This search fixes the biaxial strain in the (001) plane for which WMoO6 (Fm-3m) reaches a strain normal to the plane of -0.34 %, give or take 0.04 %. Calculations: PET-OMAD-S, UPET. The only settings we can calculate are -2.4, -1.2, +1.2 and +2.4 %.

Starting point -1.2 %. Result: 0.20 %. We know that a crystal that is stretched in a plane usually gets thinner across it. With the value too high, the next setting is +2.4 %, and it returns -0.36 %. The result falls within the tolerance, and the search ends.